Among 10 films that contain zinc, the search looks for one with an ionisation energy of 6.1 eV, within 0.1 eV. Each candidate is calculated separately with PBEsol in VASP.

For each candidate, the band gap is already known from earlier calculations:

| candidate | crystal structure | film | band gap (eV) |
|---|---|---|---|
| ZnHg4Te4Se(11-20) | R3m | 6.7 Å | 0.843 |
| Mg3Zn5Sn2O10(11-20) | – | 8 Å, Sn at the surface | 1.845 |
| K2ZnCdBi2(11-20) | P-6m2 | 7.2 Å | 0.221 |
| SrZn2P2(11-20) | P-3m1 | 8.1 Å | 1.193 |
| ZnCdSe2(010) | Cm | 6.2 Å | 1.910 |
| MnZnS2(11-20) | P3m1 | 3.8 Å | 0.861 |
| ZnS(001) | P4_2/mnm | 11.4 Å | 2.434 |
| ZnAlPS(11-20) | R3m | 5.7 Å | 1.152 |
| ZnP2(001) | P4_32_12 | 18.4 Å | 1.356 |
| ZnCd2SeS2(010) | Imm2 | 18.2 Å | 1.280 |

Earlier results for films that contain zinc show that those with a larger band gap mostly have a higher ionisation energy. The search uses this to choose the next candidate.

1. The search starts with ZnHg4Te4Se(11-20), which gives 5.0 eV.
2. The result is too low, so the next candidate has a larger band gap: Mg3Zn5Sn2O10(11-20), with 1.845 eV. It gives 5.3 eV.
3. The result lies below the target. Next is ZnS(001), whose band gap of 2.434 eV is larger, and the calculation gives 6.1 eV.

That is within the tolerance, which ends the search with this crystal.